### Searching crystals of the Cu3Au type for a given Fermi velocity

The search covers 13 crystals of the Cu3Au type. For each candidate, VASP calculates the Fermi velocity with revTPSS. The target is 7.7 ×10⁵ m/s, with a tolerance of 0.2 ×10⁵ m/s. For each candidate, the volume per atom is already known from earlier calculations. The table shows these values.

| candidate | volume per atom (Å³) |
|---|---|
| MnAu3 | 16.605 |
| TiAl3 | 15.409 |
| Ni3Si | 10.309 |
| LiAl3 | 15.976 |
| MnCu3 | 11.978 |
| Fe3Sn | 13.321 |
| FeNi3 | 10.611 |
| ZrAl3 | 16.944 |
| ScAl3 | 16.928 |
| MnAg3 | 16.441 |
| MnPt3 | 14.568 |
| Fe3Ge | 11.527 |
| Ni3Ge | 10.813 |

Earlier results cover crystals of the Cu3Au type. They show that a larger volume per atom mostly comes with a higher Fermi velocity. The workflow uses this to pick candidates.

The first candidate is Fe3Sn. Its Fermi velocity comes out as 3.3 ×10⁵ m/s.

The result lies below the target. The search moves to a larger volume per atom. The next candidate is ZrAl3, with 16.944 Å³. It yields 7.5 ×10⁵ m/s.

The sought crystal has been found. No further candidates are checked.